Calculations with PET-OMat-S in UPET are used to find the biaxial strain in the (001) plane at which the density of GaNi2Cu2Ag3 (Pmmm) comes to 9.565 g/cm³, allowing a deviation of 0.008 g/cm³. Only the settings -3, -2, -1 and 0 % are accessible to calculation.

Starting at 0 %, one obtains 9.412 g/cm³.

The next run uses −2 % and gives 9.510 g/cm³. This setting was chosen because the value so far was too low, and stretching a crystal usually lowers its density.

A linear estimate from the last two results places the target near −3.1 %. The run is therefore made at −3 %, the closest setting available, and yields 9.569 g/cm³.

This result agrees with the target of 9.565 g/cm³ within the tolerance, and the search ends after three runs.